MACE calculations with MACE-MPA-0 guide the search. The target is a volume per atom of 20.56 Å³ for Zr2InS3 (P-3m1), within 0.04 Å³. We vary the pressure. We restrict the search to the settings we can compute, which are 0, 0.5, 1 and 1.5 GPa.

Run one uses 0.5 GPa and yields 21.02 Å³.

Our current result is too high. Because pressure lowers the volume per atom, we choose 1 GPa next. That run gives 20.77 Å³.

The linear estimate from the last two runs is about 1.42 GPa. The nearest setting we can use is 1.5 GPa. The result is 20.55 Å³.

This is close enough. We end the search here.